For YNi2B2C (I4/mmm), the pressure giving a lattice parameter a of 3.5086 Å within 0.0030 Å is sought by calculation (PBE, Quantum ESPRESSO). Available settings for the runs: 0, 3, 6 and 9 GPa. No other values can be run.

Run 1, at 3 GPa, gives 3.5245 Å. Value too high at this point. Because pressure usually shortens the lattice parameters, the correction points toward 9 GPa. Run at 9 GPa: 3.4918 Å.

From a linear estimate through the last two points, the target lies at about 5.9 GPa. The nearest setting available is 6 GPa, which gives 3.5076 Å. That meets the target 3.5086 Å within tolerance. Search stopped after three runs.